Among 13 crystals that contain boron, we look for a volume per atom of 19.1 Å³ within 0.4 Å³, calculating one candidate after another with PBE in VASP 6.6.1. We start from the mean atomic mass of each candidate, already available and shown below.

| candidate | structure | mean atomic mass (u) |
|---|---|---|
| B3P | C2 | 16 |
| Ga4BAs3 | I-42m | 64 |
| ZrB2 | P4/mmm | 38 |
| Al3BSb2 | R-3m | 56 |
| Zr2B | CdI2 type | 64 |
| Al3BN2 | P-6m2 | 20 |
| MgB | P-3m1 | 18 |
| PdB3 | Cu3Au type | 35 |
| Li2B | P4/mmm | 8 |
| BN | P4_2/mnm | 12 |
| Al4B3P | P3m1 | 21 |
| AlSi2B4 | P6/mmm | 18 |
| B3Sb2P | P-6m2 | 51 |

Candidates are chosen using a trend seen in earlier results for crystals that contain boron. Those with a higher mean atomic mass mostly show a larger volume per atom. First, PdB3: the result is 8.8 Å³. The value is short of the target, so we pick Ga4BAs3, whose mean atomic mass is higher at 64 u. The calculation gives 21.0 Å³. From the last two results, a linear estimate points to a mean atomic mass of roughly 59 u. Among those left, Al3BSb2 is closest with 56 u. It returns 19.0 Å³. With 19.0 Å³, Al3BSb2 reaches the target of 19.1 Å³ after three runs.